## Searching among crystals of space group Cm for a crystal with a chosen effective electron mass

Calculations at the r2SCAN level in VASP are used here to find, one by one, which of 12 crystals of space group Cm has an effective electron mass of 0.05 mₑ, within 0.01 mₑ. From earlier calculations, band gap is already known for each candidate:

| candidate | band gap (eV) |
|---|---|
| Al2Ga3InAs6 | 1.0 |
| MgCd2HgS4 | 1.5 |
| Mg2Zn3Cd2HgTe8 | 1.4 |
| Mg6Se5S | 3.4 |
| AlGa3Sb2P2 | 0.4 |
| LaSc5Al2O12 | 4.4 |
| Ga5InAs5P | 0.9 |
| Y2ScAl8InN12 | 3.3 |
| MgZnHgTe3 | 1.2 |
| YSc2In3N6 | 1.5 |
| AlGa2In2As4P | 0.9 |
| Zn3SnO4 | 1.3 |

Earlier results for crystals of space group Cm show that those with a larger band gap mostly have a larger effective electron mass. This guides the choice among the candidates.

A first calculation on MgCd2HgS4 yields 0.17 mₑ. Since the result is too high, Mg2Zn3Cd2HgTe8 is chosen next for its smaller band gap of 1.4 eV, and it gives 0.12 mₑ. Since the result is above the target, Zn3SnO4 is chosen next for its smaller band gap of 1.3 eV. Its result is 0.39 mₑ. Contrary to the rule of thumb, the value for Zn3SnO4 lies further off, so band gap does not settle everything. The search goes on from here. Since the result is above the target, Ga5InAs5P is chosen next for its smaller band gap of 0.9 eV. Its result is 0.05 mₑ. The search is complete after four runs, since this crystal meets the target.